**Tuning the volume per atom of Ca3NbO4 (Pm-3m) by share of Ca replaced by Sr**

At what share of Ca replaced by Sr is the volume per atom of Ca3NbO4 (Pm-3m) equal to 12.77 Å³, within 0.10 Å³? PBEsol calculations in the unnamed code give the answer. The search is limited to 0, 16.7, 50, 83.3 and 100 %, as runs at other settings are not possible.

First run: 0 %, result 12.38 Å³. Starting at the extreme setting left a value that is too low. Every remaining setting lies on one side. The next run uses 50 % and gives 13.59 Å³.

A straight line through the last two runs reaches the target at about 16 %. The nearest available setting is 16.7 %, which gives 12.76 Å³. This is within the tolerance of the target, so the search ends.

The runs, in the order in which they were carried out, are as follows.

```
share replaced (%),volume per atom (Å³)
0,12.38
50,13.59
16.7,12.76
```